Among 10 crystals of space group R-3m, the aim is a longitudinal speed of sound of 5.2 km/s within 0.1 km/s. Candidates are calculated one after another with PET-OMat-S in UPET 0.3.1. Earlier calculations give the following values of mean nearest-neighbour distance for the candidates.

```json
[
  {"candidate": "Nb2Cr3Mo", "mean nearest-neighbour distance (Å)": 2.64},
  {"candidate": "V7Fe6", "mean nearest-neighbour distance (Å)": 2.38},
  {"candidate": "ZrTi2WC4", "mean nearest-neighbour distance (Å)": 2.20},
  {"candidate": "VAgTe2", "mean nearest-neighbour distance (Å)": 2.85},
  {"candidate": "TiNb3N4", "mean nearest-neighbour distance (Å)": 2.19},
  {"candidate": "Al8Si5B", "mean nearest-neighbour distance (Å)": 2.44},
  {"candidate": "Hf2Ti2C3N", "mean nearest-neighbour distance (Å)": 2.22},
  {"candidate": "NbMn", "mean nearest-neighbour distance (Å)": 2.60},
  {"candidate": "Ti3Co4Pt", "mean nearest-neighbour distance (Å)": 2.43},
  {"candidate": "Ta6V7", "mean nearest-neighbour distance (Å)": 2.63}
]
```

Since earlier results for crystals of space group R-3m show a lower longitudinal speed of sound mostly where the mean nearest-neighbour distance is larger, the candidates are chosen with this in mind.

A first calculation, for V7Fe6, yields a longitudinal speed of sound of 6.0 km/s. Since the result is too high, the next candidate has a larger mean nearest-neighbour distance. Ti3Co4Pt, with 2.43 Å, gives 5.3 km/s. The target is met by Ti3Co4Pt, at 5.3 km/s.